Finding a desired Fermi velocity among crystals that contain barium

We look among 11 crystals that contain barium for one with a Fermi velocity of 2.4 ×10⁵ m/s, within 0.1 ×10⁵ m/s. The Fermi velocity is calculated for one candidate at a time, with PBE in SIESTA. For each candidate, the volume per atom is known from earlier calculations. The values are as follows.

```
candidate  structure  volume per atom (Å³)
BaPtSn         P-6m2                30.370
BaInAg2         R-3m                29.493
BaGaAg2         R-3m                27.366
BaSr3          Fm-3m                52.929
BaN2          I4/mmm                18.777
BaHgBi         P-6m2                36.435
Ba2N            R-3m                33.838
BaSi            Cmcm                31.816
BaAlAg2         R-3m                27.351
BaAu2         P6/mmm                29.321
BaPtPb         P-6m2                31.253
```

For crystals that contain barium, volume per atom and Fermi velocity mostly move in opposite directions in earlier results. A larger volume per atom therefore suggests a lower Fermi velocity.

1. For Ba2N, the first candidate, the Fermi velocity is 3.0 ×10⁵ m/s.
2. This is too high, so a crystal with a larger volume per atom is next: BaHgBi, with 36.435 Å³. It gives 3.8 ×10⁵ m/s.
3. Against expectation, BaHgBi moved the result away from the target. Volume per atom is only part of the picture. The search continues. Since the value is too high, we try BaSr3. Its volume per atom of 52.929 Å³ is larger. The result is 2.4 ×10⁵ m/s.

It meets the target within the tolerance. The search ends after three runs.